This part looks for the biaxial strain in the (001) plane that gives Ba2HfRuO6 (P4/mmm) an in-plane stress of -5.951 GPa, within 0.500 GPa. All runs use r2SCAN in VASP. Calculations are only available at the following settings: -1.6, -0.8, +0.8 and +1.6 %.

Our first run is at +1.6 % and gives 4.767 GPa. The value so far is too high. Since more stretching needs more tensile stress, the next setting to try is -0.8 %, which gave -2.504 GPa. A straight line through the last two runs reaches the target at about -1.94 %. The nearest available setting is -1.6 %, which gives -5.924 GPa. This is close enough to the target of -5.951 GPa, and the search ends after three runs.

Here is a summary of all the runs above, listed in the order we ran them.

```
strain (%)  in-plane stress (GPa)
1.6                         4.767
-0.8                       -2.504
-1.6                       -5.924
```